The objective is a volume per atom of 17.099 Å³ for Ti5Se4 (I4/m), to within 0.080 Å³, by adjusting the share of Se replaced by S. Each run is a PET-OMAD-S calculation in UPET. Calculations are available only at the following settings: 0, 25, 50, 75 and 100 %.

The search begins at 100 %, which gives 15.927 Å³.

The first run used the setting at one end of the available range, and its result was too low. Only settings on one side therefore remain, and the next run uses 50 %. It gives 16.666 Å³.

Using a linear estimate from the last two runs, the target lies at about 21 %. The nearest available setting, 25 %, gives 17.146 Å³.

The result is close enough to the target, and the search stops after three runs.